Determination of the share of Mg replaced by Sn at which Mg3ZnO4 (Pm-3m) attains a specified mean nearest-neighbour distance

The aim is a mean nearest-neighbour distance of 2.46 Å (tolerance 0.02 Å) for Mg3ZnO4 (Pm-3m), to be reached by adjusting the share of Mg replaced by Sn. All runs are carried out with VASP 6.6.1 at the PBEsol level. No settings other than 0, 33.3, 66.7 and 100 % are available for runs.

At 66.7 %, a value of 2.34 Å is obtained. As the result is too low and a single run does not indicate the direction, a second calculation is performed at 0 %, yielding 2.11 Å. The change moved the value away from the target. A run on the other side, at 100 %, gives 2.45 Å. Agreement with the target within the tolerance is reached, and the search is closed, three runs having been made.